Finding the pressure that gives LiAlSi (half-Heusler) a target lattice parameter a

At which pressure does the lattice parameter a of LiAlSi (half-Heusler) come to 5.743 Å, within 0.010 Å? This is determined here with SevenNet-l3i5 calculations carried out in SevenNet. Only the settings 0, 2.5, 5, 7.5 and 10 GPa are available for the runs.

At 0 GPa, the first run gives a value of 5.937 Å. So far the value is too high. Since pressure usually shortens the lattice parameters, the next setting should lie on the side that corrects this, and 5 GPa was chosen. It gave 5.802 Å. A linear estimate from the last two points puts the target at roughly 7.2 GPa. The next run is therefore made at 7.5 GPa, the nearest available setting, and gives 5.740 Å. With this result the target of 5.743 Å is met within the tolerance, and the search ends.